The question considered here is at which strain along [0001] under uniaxial stress the mean nearest-neighbour distance of Y2Sc3N5 (R-3m) reaches 2.283 Å, to within 0.001 Å. It is answered by calculations with PET-OMAD-S in UPET. The available settings are restricted to -3, -2, -1 and 0 %, and no intermediate values can be computed.

The search begins at 0 %, where the value obtained is 2.296 Å. The value obtained so far is too high. Since stretching a crystal usually moves its atoms apart, the next run is made at -1 %, which gives 2.291 Å. On a linear estimate from the preceding two runs, the target should be met near -2.6 %. The next run is at -3 %, the nearest setting available, and gives 2.283 Å. This value lies within the tolerance, so no further runs are needed.